We look for the strain along [11-20] under uniaxial stress at which PtMoS4 (P-6m2) has a transverse strain of 0.28 %, within 0.05 %. The runs use PBE+D3(BJ) in GPAW. Runs can be carried out at -1.6, -0.8, +0.8 and +1.6 % and at no other setting.

The search begins at −1.6 %, where the value is 0.55 %. With the value too high, the next setting is chosen on the side indicated by physics: a crystal that is stretched in one direction usually shrinks across it. This gives −0.8 %, with the result 0.26 %. This meets the target 0.28 % within the tolerance. The search ends, having taken two runs.